Using PBEsol as run in VASP 6.6.1, calculations are performed for VFeSb (half-Heusler) at several values of the pressure until its isotopically pure lattice thermal conductivity at 300 K lies within 0.30 W/(m K) of 27.65 W/(m K). Runs can be carried out only at 0, 2, 4, 6 and 8 GPa, so the answer has to be found among these settings.

The initial run is made at 0 GPa and gives 24.24 W/(m K). The search began at one of the two extreme settings, and the value obtained there was too low. This leaves only the settings on a single side as options, and 2 GPa was run next. It gave 25.91 W/(m K). Drawing a straight line through the last two runs places the target near 4.1 GPa. The closest setting that can be used is 4 GPa, and there the result is 27.73 W/(m K). With this result the target of 27.65 W/(m K) is met within the tolerance, and the search ends.